The task is to locate the biaxial strain in the (0001) plane for which the minimum direct gap of SnS2 (CdI2 type) equals 2.494 eV, with a tolerance of 0.030 eV. All runs use TASK in GPAW. Structural relaxation preceded the calculations and was carried out with PBE+D3(BJ). Because the runs were restricted to -2.4, -1.2, 0, +1.2 and +2.4 %, intermediate settings are not considered here.

A first calculation is made at +2.4 % and gives 2.129 eV.

Because the opening run at the extreme end of the range already produced a value below the target, the search could move in one direction only. At +1.2 % the result was 2.500 eV.

That value is acceptable, and the search is complete.

From interpolation between the runs, a value of exactly 2.494 eV is expected at about +1.22 %.